This entry seeks a crystal with an electronic permittivity of 2.824, within 0.030, among 9 crystals that contain caesium. Each candidate is calculated in turn with PBE, using VASP. The following table gives, for each candidate, the minimum direct gap as found in earlier calculations.

| candidate | structure | minimum direct gap (eV) |
|---|---|---|
| CsRbICl | P4mm | 4.06 |
| CsSrI3 | cubic perovskite | 3.85 |
| Cs2GaAgCl6 | P-3m1 | 2.36 |
| CsNaICl | R3m | 3.51 |
| CsRbGeF6 | F-43m | 5.97 |
| Cs2BrCl | R-3m | 4.43 |
| CsClO4 | F-43m | 5.28 |
| Cs4BaBr6 | R-3c | 4.28 |
| CsLi3O2 | P-3m1 | 2.13 |

Among crystals that contain caesium, a larger minimum direct gap has mostly gone with a lower electronic permittivity in earlier results, and the choice is guided by this.

For CsRbGeF6, the first candidate, the electronic permittivity comes out at 1.977. With the result below the target, CsNaICl follows, having a minimum direct gap of 3.51 eV, which is smaller. Its result is 2.804. With the target of 2.824 met within the tolerance, the search ends here, after two runs, with this crystal.